This search uses r2SCAN in the unnamed code to find the pressure at which ThAu2 (P6/mmm) reaches a density of 15.634 g/cm³ within 0.040 g/cm³. The available settings are 0, 1.5, 3, 4.5 and 6 GPa. Any answer therefore has to be one of these values.

The first run, at 0 GPa, gives 15.244 g/cm³. The result so far is too low. Since pressure raises the density, the next setting should lie on the side that corrects this, so we ran 1.5 GPa, which gave 15.446 g/cm³. From a linear estimate based on the last two runs, about 2.9 GPa should reach the target. The closest setting available is 3 GPa, giving 15.639 g/cm³. This result meets the target within the tolerance, so we stopped the search at this point.